Screening crystals of space group Pm for a target maximum zone-centre phonon frequency without LO shift

The question addressed here is which of 10 crystals of space group Pm has a maximum zone-centre phonon frequency without LO shift of 340.04 cm⁻¹, within 10.00 cm⁻¹. The maximum zone-centre phonon frequency without LO shift is calculated with PBEsol in VASP, one candidate at a time. For each candidate, the mean nearest-neighbour distance has been obtained in earlier calculations. These values are as follows.

\begin{tabular}{lr}
\hline
candidate & mean nearest-neighbour distance (Å) \\
\hline
AlSb3As3P & 2.62 \\
Mg2ZnCdS4 & 2.39 \\
Mg2ZnCdSe4 & 2.51 \\
Ti2NiPdSi4 & 2.41 \\
Ga4SbAs2P & 2.43 \\
MgZn2CdTe4 & 2.67 \\
MgHg3O4 & 2.11 \\
Ag2H2SeO & 1.57 \\
Al3GaSb2As2 & 2.51 \\
Mg2ZnCdO4 & 1.99 \\
\hline
\end{tabular}

The choice is guided by earlier results for crystals of space group Pm, in which those with a larger mean nearest-neighbour distance mostly have a lower maximum zone-centre phonon frequency without LO shift.

For Ti2NiPdSi4, the first candidate, the calculated maximum zone-centre phonon frequency without LO shift is 463.62 cm⁻¹. This is too high, so a crystal with a larger mean nearest-neighbour distance is taken next: Mg2ZnCdSe4, whose mean nearest-neighbour distance is 2.51 Å. It gives 305.76 cm⁻¹. This is too low, so a crystal with a smaller mean nearest-neighbour distance is taken next: Ga4SbAs2P, whose mean nearest-neighbour distance is 2.43 Å. It gives 337.96 cm⁻¹. The search is complete, since this crystal meets the target, 340.04 cm⁻¹.